### Search among crystals that contain copper for a target elastic constant C33

Candidates are taken from 13 crystals that contain copper and calculated one by one with the unnamed plane-wave code at the PBE level, until one has an elastic constant C33 within 10.00 GPa of 118.61 GPa.

Earlier calculations give the following formation energy for each candidate.

| candidate | formation energy (eV/atom) |
|---|---|
| CuAuSnBi (P3m1) | −0.0430 |
| In4Cu (I4/mmm) | 0.0605 |
| Li4CuAgSb2 (R3m) | −0.4395 |
| ScInCu2O4 (P-3m1) | −1.7360 |
| InCuO2 (P6_3/mmc) | −1.1140 |
| ZnCuO2 (P-4m2) | −0.8569 |
| Al3CuPt (P3m1) | −0.6019 |
| AlCuAg (I4mm) | −0.1051 |
| CuSnPF (P4/mmm) | −0.6622 |
| NaCuCl2 (P3m1) | −1.0577 |
| CuPtSn2 (P-3m1) | −0.3152 |
| Sc2InCuO4 (P-6m2) | −2.4016 |
| HfAlCu2 (P4mm) | −0.1986 |

Among crystals that contain copper, a higher formation energy has mostly gone with a lower elastic constant C33 in earlier results, and the search uses this. The search starts with ScInCu2O4, which gives 332.67 GPa. Too high. Next candidate with a higher formation energy: HfAlCu2 (−0.1986 eV/atom), result 160.06 GPa. Above target. A candidate with a higher formation energy is taken: In4Cu, formation energy = 0.0605 eV/atom, giving 46.41 GPa. A straight line through the last two results puts the target at a formation energy of about −0.1041 eV/atom. Of the candidates left, AlCuAg comes nearest, at −0.1051 eV/atom, and it gives 135.35 GPa. Fitting a straight line to the last two points gives a formation energy of about −0.0739 eV/atom. CuAuSnBi, at −0.0430 eV/atom, is the nearest match left. It yields 119.39 GPa. The crystal sought has been found, after five runs.